The task is to find, among 14 crystals of four elements, one with an effective electron mass of 1.03 mₑ, give or take 0.04 mₑ. Each candidate is calculated in turn with RPBE in SIESTA. These calculations start from structures relaxed with PBEsol.

For each candidate, the band gap comes from earlier calculations. They are listed below.

```
candidate,band gap (eV)
BaHf2PbO6 (Pmm2),3.636
MgGaInO4 (R3m),2.291
CdCu2SiSe4 (I-4),0.773
Ba2LaNbO6 (C2/m),3.157
ZrHfTi2O8 (Pm),3.345
SrLa3As3S (P-6m2),0.671
Zn4Cd4Te7Se (P3m1),1.186
Mg4Cd4Te7Se (P3m1),1.512
Cd3TeSeS (Pmm2),0.776
KAg2SbTe4 (I-42m),0.364
Ba2CaWO6 (I4/m),2.979
BaCaZr2O6 (Imm2),3.753
Al2Ga3InN6 (Cm),1.959
ScGaInN3 (P3m1),1.687
```

For crystals of four elements, the band gap and the effective electron mass tend to rise together. Earlier results show that a larger band gap mostly means a larger effective electron mass. The search follows that hint.

The first calculation is for KAg2SbTe4. It yields 0.51 mₑ. The result falls short. We turn to a crystal with a larger band gap: Al2Ga3InN6, at 1.959 eV. Its result is 0.20 mₑ. Against expectation, the result for Al2Ga3InN6 drifts away from the target. So the band gap is only part of the picture. The search carries on. Because the last result falls short of the target, BaCaZr2O6 is taken next for its larger band gap of 3.753 eV. Its result is 1.02 mₑ. BaCaZr2O6 meets the target with 1.02 mₑ. That took three runs.